### Finding the pressure that gives NaLiNbO2 (P3m1) a chosen volume per atom

The pressure is adjusted until the volume per atom of NaLiNbO2 (P3m1) lies within 0.1 Å³ of 12.9 Å³. Each run uses PBE as implemented in VASP. The search is restricted to 0, 2.5, 5, 7.5 and 10 GPa, since runs are possible at these settings alone.

The initial setting is 7.5 GPa. It gives 11.7 Å³. The last result was too low. The correction follows from the fact that pressure lowers the volume per atom. The next run was made at 5 GPa. This gave 12.0 Å³. Drawing a straight line through the last two points places the target near -2.5 GPa. At 0 GPa, the nearest setting, the result is 12.9 Å³. The target was 12.9 Å³, and this result lies within the tolerance. The search therefore ends.